At which biaxial strain in the (110) plane does AgGaS2 (I-42d) have a strain normal to the plane of 2.135 %? A deviation of up to 0.300 % is accepted. The search uses PET-OMat-S calculations run in UPET. Calculations can be performed at -3, -1.5, +1.5 and +3 % and at no other setting.

A first run at -3 % gives 2.812 %. The last result was too high. It follows from physics that a crystal that is stretched in a plane usually gets thinner across it. The search accordingly proceeds to +1.5 %. The run gives -1.217 %.

The target is bracketed by -3 % and +1.5 %. A run at -1.5 % follows. It gives 1.372 %. The search ends without a match. The target, 2.135 %, falls between the results for -3 % and -1.5 %. These two settings are adjacent. Neither lies within the tolerance. The best result is 2.812 %, obtained with -3 %. Interpolating linearly gives about -2.3 %.